The task is to find which of 12 crystals that contain cadmium has a mean nearest-neighbour distance of 3.0957 Å, within 0.0400 Å. We calculate the mean nearest-neighbour distance one candidate at a time with r2SCAN in VASP.

The following table gives the mean atomic mass of every candidate.

```
candidate       structure  mean atomic mass (u)
CdAg2SnS4           I-42m                    72
Mg2ZnCdS2O2            Pm                    40
Zn2CdO3                Cm                    49
ZnAl3GaCdO8           R3m                    33
CdPbSeS               R3m                   108
Al4CdAs4S             R3m                    55
ZnCd6Hg3Te8Se2         C2                   126
MgCdGe2O4              Pm                    43
Ti3CdC              Pm-3m                    54
TiCdN2              I-42d                    47
TlCdI3               Cmcm                   139
Y2CdS4             spinel                    60
```

For crystals that contain cadmium, earlier results link a higher mean atomic mass to a larger mean nearest-neighbour distance in most cases, and the search follows this trend.

First, ZnAl3GaCdO8 yields 1.9413 Å.

Below target. Next comes ZnCd6Hg3Te8Se2, with a higher mean atomic mass (126 u), and the result is 2.7446 Å.

The result falls short of the target. We move to a higher mean atomic mass and take TlCdI3 (139 u), which yields 3.1011 Å.

This crystal fits the target of 3.0957 Å, and the search stops here.